Among 10 crystals that contain aluminium, we seek one whose density is 6.120 g/cm³, to within 0.100 g/cm³. Runs in CP2K 2026.2 with PBE give the density candidate by candidate. The table gives the known mean atomic mass of each candidate.

```
candidate     structure  mean atomic mass (u)
AlAs           wurtzite                  51.0
Al3InSb4           Amm2                  85.4
Al4NiCu            Cmmm                  38.4
Sc5Al2As7          C2/m                  57.4
Al2PN             P-4m2                  24.7
ScAl2As3          P-6m2                  53.9
HfAl3        Cu3Au type                  64.9
AlTlSeS          P4/mmm                  85.6
AlInCu     half-Heusler                  68.4
Al2InAs3          I-4m2                  65.6
```

The choice follows a trend seen in earlier results for crystals that contain aluminium. Those with a higher mean atomic mass mostly have a higher density.

For AlInCu, the first candidate, the calculation gives 5.985 g/cm³.

The result falls short of the target. We move to a higher mean atomic mass and pick Al3InSb4 (85.4 u), which gives 4.458 g/cm³.

Against the rule of thumb, Al3InSb4 lands further from the target. The mean atomic mass is clearly not the only factor. Since the value is too low, we choose AlTlSeS, whose mean atomic mass is higher at 85.6 u. Its result is 6.112 g/cm³.

This is the crystal sought. The search takes three runs in all.